**Search for the pressure that gives LaScO3 (P3m1) a target lattice parameter a**

The question is at which pressure the lattice parameter a of LaScO3 (P3m1) reaches 3.673 Å, within 0.001 Å. Calculations with r2SCAN in GPAW answer it. The set of accessible settings is limited to 0, 1.5, 3 and 4.5 GPa.

The first run is made at 0 GPa. It gives 3.699 Å. The last result was too high. It follows from physics that pressure usually shortens the lattice parameters. The search accordingly proceeds to 3 GPa. The run gives 3.681 Å. A linear estimate from the last two runs gives about 4.3 GPa. The closest setting available is 4.5 GPa. The run there gives 3.673 Å. This value is within the tolerance around the target of 3.673 Å. The search is complete after three runs.